The aim here is to find the pressure for which TiNb3N4 (Pm-3m) has a lattice parameter a of 4.356 Å, to within 0.004 Å. Calculations were carried out with MACE 0.3.16 at the MACE-MPA-0 level. Runs are available at 0, 5, 10, 15 and 20 GPa and at no other settings.

The initial setting of 0 GPa results in 4.402 Å. The current value is too high. As pressure usually shortens the lattice parameters, the appropriate next setting is 10 GPa, and this yields 4.357 Å. As this falls within the tolerance, the search stops, having taken two runs in total.